This brief records a search for the share of Cd replaced by Mg that brings the volume per atom of CdS (zinc blende) to 23.33 Å³, to within 0.08 Å³, using r2SCAN as implemented in the unnamed code. Results can be obtained at 0, 16.7, 66.7, 83.3 and 100 %. Intermediate or additional settings are not available.

At 83.3 %, the initial calculation yields 23.10 Å³. The first value lies below the target. To determine which way to proceed, a second calculation is made at 100 %, giving 22.69 Å³. On a linear estimate from the last two runs, about 74 % is required. The run at 66.7 %, closest to this, gives 23.52 Å³. The search ends without a suitable setting. Settings 66.7 % and 83.3 % are adjacent and bracket the target of 23.33 Å³, but both results fall outside the tolerance. Of the two, 66.7 % comes closest, at 23.52 Å³. A straight line between them would meet the target near 74 %.